### Search among crystals of space group Cm for a target longitudinal speed of sound

This search covers 8 crystals of space group Cm. It looks for a longitudinal speed of sound of 7.3 km/s, within 0.1 km/s. Each run is a MACE-MPA-0 calculation in MACE 0.3.16 for a single candidate.

Earlier calculations give the mean nearest-neighbour distance for every candidate. The table lists them.

| candidate | mean nearest-neighbour distance (Å) |
|---|---|
| Zr2Ti2SeS7 | 2.465 |
| GaIn3Sb4 | 2.775 |
| ScZn2Al3O8 | 1.931 |
| Si3GeSn2 | 2.475 |
| ScNb2AlO8 | 1.919 |
| Ta3Nb2N5 | 2.218 |
| Al2CoPd6 | 2.591 |
| MgZnSe2 | 2.522 |

Among crystals of space group Cm, a larger mean nearest-neighbour distance mostly goes with a lower longitudinal speed of sound. Earlier results show this. The search uses it as a guide. First, Al2CoPd6 is tried. Its longitudinal speed of sound is 4.8 km/s. The value lies below the target. So the next candidate should have a smaller mean nearest-neighbour distance. Ta3Nb2N5 is chosen, at 2.218 Å. Its result is 7.3 km/s. The condition is fulfilled by this crystal. No further candidates are examined.